We sought the thickness of a film with (11-20) faces at which LiBC (P6_3/mmc) had an ionisation energy of 4.58 eV, within 0.04 eV, and answered the question with r2SCAN in GPAW. Relaxation of the crystal structures had been carried out earlier, with PBE. Calculations could be performed at 4.1, 5.5, 6.9 and 8.2 Å, and at these settings alone.

Starting at 8.2 Å, the calculation gave 4.71 eV.

The first run used the extreme setting at one end of the available range, and its value was already too high. Only settings on one side of it could therefore bring the value down, and the next run used 5.5 Å, which gave 4.29 eV.

Since the results at 5.5 Å and 8.2 Å lay on either side of the target, 6.9 Å was chosen next, between them. The value there was 4.60 eV.

This lay within the tolerance of the target, and the search ended there after three runs.

The complete record of runs, in the order in which they were made, is given in the following table.

| thickness (Å) | ionisation energy (eV) |
|---|---|
| 8.2 | 4.71 |
| 5.5 | 4.29 |
| 6.9 | 4.60 |